### Li8HfO6 (R-3): share of Li replaced by Na required for a specified volume per atom

Calculations with SevenNet-0 in SevenNet 0.13.0 are used to find the share of Li replaced by Na at which Li8HfO6 (R-3) has a volume per atom of 9.67 Å³, within 0.20 Å³. Runs are available only at the following settings: 0, 12.5, 62.5, 75 and 100 %.

At 62.5 %, the first run yields 12.23 Å³. This is too high, and one run does not show which way to go. A second run at 100 % gives 13.14 Å³. The last step increased the distance to the target. Switching sides to 0 % gives 9.09 Å³. A straight line through the last two runs reaches the target at about 14 %. The nearest available setting is 12.5 %, which gives 9.76 Å³. This is within the tolerance of the target, and the search ends after four runs.